We search 9 films that contain zinc for an electron affinity of 4.26 eV, within 0.04 eV, calculating one candidate at a time with r2SCAN+D4 in the unnamed plane-wave code. The geometry comes from another method: we relax each crystal structure with r2SCAN before computing anything else. From earlier calculations we already have the band gap of each candidate, and we put them in a table.

| candidate | crystal structure | film | band gap (eV) |
|---|---|---|---|
| MgZn3Cd2O6(10-10) | P31m | 15.3 Å | 1.375 |
| ZnHgTeSe(11-20) | P3m1 | 6.4 Å | 1.822 |
| ZnSe(11-20) | wurtzite | 8.1 Å | 2.687 |
| HgZnTe2(11-20) | R3m | 6.7 Å | 1.391 |
| MgZnSe2(11-20) | P3m1 | 6.2 Å | 3.054 |
| MgZn2Cd3O6(10-10) | P31m | 5.1 Å | 1.731 |
| MgZn4S5(100) | Imm2 | 3.8 Å | 3.497 |
| ZnCd2S3(100) | C2 | 6.0 Å | 2.353 |
| Zn2BeSe2S(11-20) | P3m1 | 5.7 Å | 2.556 |

We lean on a trend from earlier results. In films that contain zinc, the ones with a larger band gap mostly show a smaller electron affinity, and that tells us where to look.

Our first calculation, for MgZnSe2(11-20), gives an electron affinity of 3.16 eV. That is too low, so we pick a crystal with a smaller band gap: MgZn3Cd2O6(10-10), at 1.375 eV, which gives 4.45 eV. A straight line through the last two results aims at a band gap near 1.622 eV. So we run MgZn2Cd3O6(10-10), whose band gap of 1.731 eV is the closest left, and get 4.27 eV. That matches what we want, so this crystal is our answer.